For TaNbN2 (Imm2), the density of states near the Fermi level depends on the thickness of a film with (100) faces. Using PBE in SIESTA, we search for the thickness of a film with (100) faces that gives 0.54 states/eV per atom, within 0.02 states/eV per atom. The crystal structures were relaxed beforehand with PBEsol. Consider only 4.4, 5.9, 7.3 and 8.8 Å, since runs at any other setting are not possible here.

The run at 8.8 Å returns 0.48 states/eV per atom.

The first value is too low, and it was obtained at an end of the range. Only one direction is left. Setting 7.3 Å gives 0.50 states/eV per atom.

Right direction, too small a step. At 5.9 Å the calculation gives 0.54 states/eV per atom.

Since this agrees with the target 0.54 states/eV per atom within the tolerance, the search stops here.